### Tuning the distance to the site's neighbours of Al4B4AsN7 (Pm) by share of N replaced by C

To pin down the share of N replaced by C at which Al4B4AsN7 (Pm) had a distance to the site's neighbours of 1.4427 Å, within 0.0030 Å, a series of r2SCAN+rVV10 runs was made in the unnamed plane-wave code. Only a fixed set of settings was available for the simulations: 0, 3.57, 7.14 and 14.29 %.

The initial run was made at 14.29 % and gave 1.5057 Å. Since the first run, at one end of the settings, had landed too high, the remaining candidates all lay on one side of it. The calculation at 7.14 % followed and returned 1.4748 Å. The result moved toward the target without reaching it, so the search continued to 3.57 %, which gave 1.4661 Å. Since the last step had not gone far enough, a run at 0 % followed. It gave 1.4447 Å. This result fell within the tolerance, so no further runs were needed. In all, the search took four runs.